# Finding the pressure that gives ZnSe (rock salt) the wanted Fermi velocity

Problem: at which pressure does the Fermi velocity of ZnSe (rock salt) reach 4.897 ×10⁵ m/s, to within 0.020 ×10⁵ m/s? We answer this with PBEsol calculations in FLEUR. Before the calculations, all structures were relaxed with a different method, r2SCAN. Keep in mind that calculations are available only at 0, 2, 4 and 8 GPa, so the answer has to be one of these settings.

The first run, at 0 GPa, gives 4.782 ×10⁵ m/s.

A value that is too low at an extreme setting leaves only one direction open. Accordingly, 2 GPa was examined next, and it gave 4.889 ×10⁵ m/s. The result lies within the tolerance, and we are done.